Which of these 13 crystals that contain aluminium has a c-axis Drude plasma energy of 3.11 eV, within 0.10 eV? The c-axis Drude plasma energy is calculated with PBEsol in VASP, one candidate at a time.

Earlier calculations give the Fermi velocity of each candidate, listed below.

```
candidate,structure,mean Fermi velocity (×10⁵ m/s)
TiAl2Rh,P4/mmm,3.785
AlCo3,P-6m2,3.087
Al2PN,R-3m,8.193
AlNi2Cu,P4/mmm,4.628
Al2CuIr,P3m1,6.488
CrAl2,P6/mmm,2.539
Al2Ir,P4/mmm,8.452
AlWMo,I4mm,3.547
AlCuPd2,P4/mmm,7.121
AlCuRh2,P4/mmm,2.759
NbAl2Ir,P4/mmm,4.763
Al2RhMo,P4/mmm,5.727
TaAlCoPt,P4mm,3.521
```

The choice is guided by earlier results for crystals that contain aluminium, where the c-axis Drude plasma energy is mostly higher when the Fermi velocity is higher. Starting with Al2PN, we get 4.67 eV. Too high. We move to a lower Fermi velocity and try Al2RhMo (5.727 ×10⁵ m/s), which gives 7.26 eV. That went the wrong way: Al2RhMo is further from the target, which shows that the Fermi velocity doesn't decide everything. We carry on. Since that is too high, we pick CrAl2, whose Fermi velocity is lower at 2.539 ×10⁵ m/s. Its result is 3.05 eV. That matches the target of 3.11 eV, so the search ends here.